The task is to find, among 12 crystals that contain nitrogen, a crystal whose band gap is 2.383 eV, allowing a deviation of 0.100 eV. We calculate the candidates one after another with revTPSS in VASP 6.6.1. These calculations start from crystal structures that had been relaxed with PBE.

We already know the mean atomic mass of all candidates. It is listed below.

```
candidate           mean atomic mass (u)
Ga2In4As4PN (C222)                 78.62
TaNbVN3 (P-6)                      61.14
SiGe5N8 (I-4)                      35.95
Al3InN4 (C2/m)                     31.47
AlGa2N3 (Imm2)                     34.74
V5CN4 (I4/m)                       32.27
Ge2SiN4 (I-42d)                    32.77
Ta2MoSiN2 (Amm2)                   85.66
Al2InBN4 (P3m1)                    29.45
CoNi3N (R3m)                       49.80
Si3N4 (P6_3/m)                     20.04
Y2AlIn2N5 (Imm2)                   50.45
```

To choose among the candidates, we can draw on earlier results for crystals that contain nitrogen. In these, crystals with a higher mean atomic mass mostly have a smaller band gap. For the first run we choose Si3N4, and obtain 4.338 eV. This is too high, so we next choose a crystal with a higher mean atomic mass: CoNi3N, whose mean atomic mass is 49.80 u. It gives 0.000 eV. If we draw a straight line through the last two results, we expect the target near a mean atomic mass of 33.45 u. The closest remaining crystal is Ge2SiN4 (32.77 u), which yields 2.406 eV. Its value matches the target of 2.383 eV within the tolerance, so this crystal is the one we sought.